# Tuning the change in volume per atom of Th2P2SeS (P2_1/m) by pressure

At which pressure does the change in volume per atom of Th2P2SeS (P2_1/m) come to −2.043 %? The answer is found by calculations with r2SCAN in the unnamed plane-wave code. A deviation of up to 0.100 % is accepted. The available settings are limited to 1, 2, 3 and 4 GPa.

A first calculation is made at 1 GPa. It returns −1.041 %. With 2 GPa, the second run gives −2.014 %. It is chosen because the first run, made at the end of the range, gave a value that is too high. Only one side of the range was left to search. This meets the tolerance. The workflow ends the search.